At which biaxial strain in its plane does the mean nearest-neighbour distance of MoSeS (single layer) come to 2.463 Å, within 0.002 Å? This was determined from Stillinger-Weber calculations in LAMMPS. Calculations can be carried out at -1, 0, +1 and +2 % only.

Starting at 0 %, the result is 2.443 Å.
The value so far is too low. Since stretching a crystal usually moves its atoms apart, the next run uses +2 %, which gives 2.467 Å.
The target is bracketed by 0 % and +2 %. At +1 %, which lies between them, 2.455 Å is obtained.
Neither +1 % nor +2 % gives a result within tolerance, although the target of 2.463 Å lies between them and no setting exists in between. The nearer of the two is +2 %, at 2.467 Å. Interpolating linearly, the target would be reached at about +1.7 %.